Out of 12 crystals of three elements, one is sought whose longitudinal speed of sound equals 5.428 km/s within 0.200 km/s. The longitudinal speed of sound is computed candidate by candidate with SevenNet-l3i5 in SevenNet 0.13.0. For each candidate, earlier calculations provide the mean nearest-neighbour distance. They are summarised below.

| candidate | mean nearest-neighbour distance (Å) |
|---|---|
| MnCoB2 (P2_1/m) | 1.96 |
| TaWGe (I4mm) | 2.73 |
| Sr4ZrO6 (R-3c) | 2.30 |
| IrRuO4 (Cmmm) | 1.98 |
| Hf2CrN3 (P-3m1) | 2.17 |
| Ga5AsP4 (R3m) | 2.39 |
| Y6Al2N (Fm-3m) | 2.58 |
| Mg3BN3 (P4/mmm) | 1.77 |
| Ti2MnIr (P4/mmm) | 2.64 |
| Mg4GeSn (P4/mmm) | 2.83 |
| TiAlO3 (R3c) | 1.91 |
| Sc6AlN7 (C2/m) | 2.18 |

Earlier results for crystals of three elements show that the mean nearest-neighbour distance and the longitudinal speed of sound mostly move in opposite directions. This trend guides the choice of candidates.

MnCoB2 is calculated first. The result is 7.662 km/s.

The value exceeds the target, so the search moves to a larger mean nearest-neighbour distance. The next candidate, Ga5AsP4, has 2.39 Å. It yields 5.272 km/s.

It meets the target of 5.428 km/s within the tolerance. The search ends after two runs.